## Target volume per atom for NiCu (R-3m): scan of pressure

Which pressure gives NiCu (R-3m) a volume per atom of 11.10 Å³ within 0.02 Å³? Runs with MEAM in LAMMPS 22 Jul 2025 answer this. Calculations can be run at 0, 2, 4 and 6 GPa and at no other settings.

At 0 GPa the value is 11.34 Å³. As pressure lowers the volume per atom, a value that is too high points to 2 GPa. That run gives 11.21 Å³.

A straight line through the last two runs reaches the target at about 3.7 GPa. The nearest available setting, 4 GPa, gives 11.09 Å³. That matches 11.10 Å³ within tolerance, and the search stops here, after three runs.